In this exercise we look for the biaxial strain in the (0001) plane at which SiC (P6_3mc) has a strain normal to the plane of -0.255 %, within 0.050 %. The calculations are done with MACE-MPA-0 in MACE 0.3.16. Only the settings -2, -1, +1 and +2 % are open to calculation, so the search proceeds over this list alone.

At +2 %, the starting point, the result is -0.447 %. So far the value is too low. Since a crystal that is stretched in a plane usually gets thinner across it, the next setting should lie on the side that corrects this, and we therefore try +1 %, which gives -0.227 %. The result lies within the tolerance, and the search for -0.255 % is complete after two runs.